**Selecting from crystals with the zinc-blende structure by band gap**

Among 9 crystals with the zinc-blende structure, which has a band gap of 3.3 eV, within 0.1 eV? To find out, we calculated the band gap of one candidate at a time with LDA in CP2K 2026.2. The crystal structures used here had been relaxed beforehand with r2SCAN. Before the search, the mean atomic mass of each candidate was already available. It is listed below.

```
candidate,mean atomic mass (u)
InAs,94.9
ZnS,48.7
ZnO,40.7
GaP,50.3
AlN,20.5
SiC,20.0
GaSb,95.7
GaAs,72.3
InP,72.9
```

Among crystals with the zinc-blende structure, a higher mean atomic mass mostly goes with a smaller band gap, according to earlier results. This guides which candidate to try next.

We started with GaSb, which gives 0.0 eV. The value lies below the target. A crystal with a lower mean atomic mass is therefore next: AlN, whose mean atomic mass is 20.5 u. It gives 3.2 eV. The search is complete: this is the crystal being looked for.